To find the pressure at which WSi2 (I4/mmm) has a change in volume per atom of -1.74 %, within 0.10 %, a series of PBE calculations was run in CP2K. Only the settings 1.5, 3, 4.5 and 6 GPa were available for the runs.

At 1.5 GPa, the first calculation gives a value of -0.68 %. The opening run sat at one end of the available settings, and the value it produced was too high. The remaining candidates all lie on one side, so 4.5 GPa comes next. Its result is -1.97 %.

The runs at 1.5 GPa and 4.5 GPa lie on either side of the target, so 3 GPa is calculated next. This gives -1.34 %. Both neighbouring settings, 3 GPa and 4.5 GPa, miss the tolerance, although the target of -1.74 % lies between their results. The search therefore reports 4.5 GPa as the closest, with -1.97 %. Interpolating linearly between the two results gives an estimate of about 4.0 GPa.